Using PBEsol in VASP, I vary the pressure until the lattice parameter c of WSnO5 (Pm) is 6.269 Å to within 0.020 Å. I can only run the calculations at 0, 5, 10 and 15 GPa.

At 0 GPa the result is 6.729 Å. Result is too high. From physics, pressure usually shortens the lattice parameters. Next I ran 10 GPa, and it gave 6.358 Å.

Still short of the target after a step the right way. I tried 15 GPa, further on: 6.264 Å. This is within tolerance, so the search ends after three runs. I estimate by interpolation that exactly 6.269 Å lies at about 14.73 GPa.